## Tuning the band gap of ZnAl6SiN8 (Pm) by biaxial strain in the (010) plane

This section describes a search for the biaxial strain in the (010) plane that brings the band gap of ZnAl6SiN8 (Pm) to 3.86 eV, with a tolerance of 0.01 eV. All runs use r2SCAN in the unnamed code. Relaxed structures from PBE served as input for the calculations reported here. Calculations can be performed only at -1.5, -0.75, 0, +0.75 and +1.5 %.

The initial setting is 0 %, for which the calculation gives 3.92 eV. The value obtained so far lies above the target. To determine the direction in which to proceed, a run at +1.5 % is added, and 3.80 eV is obtained. From a linear estimate based on the last two results, the target is expected near +0.75 %. The closest setting that can be used is +0.75 %, where 3.86 eV is obtained. The search therefore ends, the target of 3.86 eV having been reached within the tolerance after three runs.